### The density of states near the Fermi level of crystals that contain cobalt and a search for a target value

There are 13 crystals that contain cobalt to choose from. The aim is a density of states near the Fermi level of 0.53 states/eV per atom, within 0.02 states/eV per atom. Candidates are calculated one after the other with r2SCAN in VASP. The crystal structures had been relaxed beforehand with a different method, PBE.

The table below lists the mean atomic mass of each candidate. These values are already known.

| candidate | structure | mean atomic mass (u) |
|---|---|---|
| Co3Pd2 | I4/mmm | 77.93 |
| YCoGe5 | P4/mmm | 73.00 |
| TiTaCo2 | P4/mmm | 86.67 |
| FeCo3 | P4/mmm | 58.16 |
| CoPd3Si4 | Pm | 61.32 |
| Co3Ag | Cu3Au type | 71.17 |
| CoMoSi | P-62m | 60.99 |
| Co2AgIr | P3m1 | 104.49 |
| CoCuSi2 | Pmn2_1 | 44.66 |
| FeCoB2 | I-4m2 | 34.10 |
| CoNiSiGe | P2_1 | 54.59 |
| CoNiSi4 | P4/mmm | 38.33 |
| CoPdSi2 | Pmc2_1 | 55.38 |

Within crystals that contain cobalt, crystals with a higher mean atomic mass mostly show a higher density of states near the Fermi level. This comes from earlier results. It guides which candidate we try.

Co2AgIr is the first candidate. It gives a density of states near the Fermi level of 0.73 states/eV per atom. This result is too high. A crystal with a lower mean atomic mass is tried next. That is TiTaCo2, with a mean atomic mass of 86.67 u. It gives 0.76 states/eV per atom. With TiTaCo2, the value moved the wrong way. The rule of thumb does not hold here. The mean atomic mass alone does not decide the result. We continue. Since the result is too high, the next candidate has a lower mean atomic mass. It is YCoGe5, whose mean atomic mass is 73.00 u. The calculation gives 0.54 states/eV per atom. This crystal meets the target within the tolerance. No further candidates are needed.